GeS (Pnma): reaching a target band gap by varying the number of layers

The question here is at which number of layers the band gap of GeS (Pnma) reaches 1.41 eV, within 0.02 eV. Calculations with rev-vdW-DF2 in Quantum ESPRESSO answer it. Keep in mind that we can only run the calculations at 1, 2, 3 and 4 layers, so the answer has to be one of those settings.

At 3 layers, the starting point, the result is 1.32 eV. Too low so far. To see which way the value moves, a second run was made at 4 layers, with the result 1.28 eV. The value moved away from the target, so I went the other way, to 1 layer, which gives 1.65 eV. Now the target is caught between 1 layer and 3 layers, so 2 layers comes next. It gives 1.40 eV. This result is within the tolerance, which ends the search.